Exercise: finding a target density of states near the Fermi level among crystals of space group Cm that contain tin

Using VASP with r2SCAN, we calculate the density of states near the Fermi level of 14 crystals of space group Cm that contain tin, one at a time, looking for a value of 0.274 states/eV per atom within 0.020 states/eV per atom.

Earlier calculations give the volume per atom of each candidate, as listed in the table below.

| candidate | volume per atom (Å³) |
|---|---|
| Zr3GeSn2 | 21.9 |
| GeSn7 | 33.7 |
| NbW2Si5Sn | 14.8 |
| V4GeSn3 | 19.9 |
| Si3Ge4Sn3 | 25.1 |
| Si3GeSn2 | 24.8 |
| Si2Ge2SnC | 18.9 |
| Si3Sn6Pb | 30.6 |
| In4Ni5Sn | 16.6 |
| SiSn3C2 | 19.5 |
| GeSn3Pb4 | 36.9 |
| Ni3AgSn2Sb | 17.3 |
| Ni3SiSn3 | 16.4 |
| Ni3Sn2Bi2 | 19.3 |

Among crystals of space group Cm that contain tin, a larger volume per atom has mostly gone with a lower density of states near the Fermi level in earlier results. This helps us decide which candidate to try.

We start with Si2Ge2SnC. Its density of states near the Fermi level is calculated to be 0.119 states/eV per atom.

The value lies below the target, and the next choice is therefore NbW2Si5Sn, with a smaller volume per atom of 14.8 Å³. Its result is 0.277 states/eV per atom.

This crystal meets the requirement, so no further candidates need to be checked.